Question: which of 12 crystals that contain arsenic has a band gap of 1.47 eV, within 0.07 eV? The band gap is calculated for one candidate at a time, with HSE06 in VASP. Before these calculations, all structures had been relaxed using r2SCAN.

Listed below is the mean atomic mass of every candidate, known in advance.

| candidate | mean atomic mass (u) |
|---|---|
| GaInBiAs (P-4m2) | 117.11 |
| SrZn2As2 (P-3m1) | 73.64 |
| Na5Cd2As3 (I4/mmm) | 56.45 |
| AlInAs2 (P-4m2) | 72.91 |
| MgCdAsCl (P3m1) | 61.77 |
| In2SbAs (P4mm) | 106.58 |
| B2AsP (Cm) | 31.88 |
| Al3In2As3P2 (R3m) | 59.73 |
| Sc4Cu2AsPSe4 (C222) | 60.72 |
| Al3GaIn2Sb3As3 (Cm) | 80.86 |
| Al4SbAsP2 (I-42m) | 45.82 |
| Al5GaAs3P3 (P3m1) | 43.53 |

Guide for the choice: in earlier results for crystals that contain arsenic, a higher mean atomic mass mostly comes with a smaller band gap.

Starting with Al5GaAs3P3, the band gap comes out at 1.88 eV. Since the value is too high, a crystal with a higher mean atomic mass is chosen next. This is Al3In2As3P2, with 59.73 u, and it gives 1.60 eV. The last two results, joined by a straight line, point to a mean atomic mass of about 67.25 u. Taking MgCdAsCl, at 61.77 u, gives 0.36 eV. To bring the value up, Sc4Cu2AsPSe4 is chosen (mean atomic mass 60.72 u, lower). Result: 1.45 eV. Close enough to 1.47 eV, so this crystal is the answer. Stopped after four runs.